The in-plane stress of ZrHf3Se3S5 (Cm) is to be brought to 1.6 GPa, within 0.2 GPa, by choosing the biaxial strain in the (100) plane. The calculations use the unnamed code with PBE+D3(BJ). Calculations can be done at -1, -0.5, +0.5 and +1 % and at no other setting.

The first value, obtained at -1 %, is -1.6 GPa. It is known that more stretching needs more tensile stress. With the current value too low, the search continues at -0.5 %, which yields -0.8 GPa. A straight line through the last two runs reaches the target at about +1.00 %. The nearest setting available is +1 %, which gives 1.5 GPa. This is within the tolerance, and the search ends.